Finding the strain along [001] under uniaxial stress that gives MoTeS (Cm) a chosen density

Using CP2K with LDA, we search for the strain along [001] under uniaxial stress at which the density of MoTeS (Cm) equals 6.58 g/cm³ within 0.01 g/cm³. Calculations can only be run at the following settings: 0, +1.5, +3 and +4.5 %.

We start at 0 %, which gives 6.62 g/cm³. Our value is too high. It is known that stretching a crystal usually lowers its density, so the search continues with +3 %. This gives 6.55 g/cm³. A linear estimate from the last two runs puts the target at about +1.7 %. The nearest setting we can use is +1.5 %, giving 6.58 g/cm³. This result is close enough to the target, so no further runs are needed.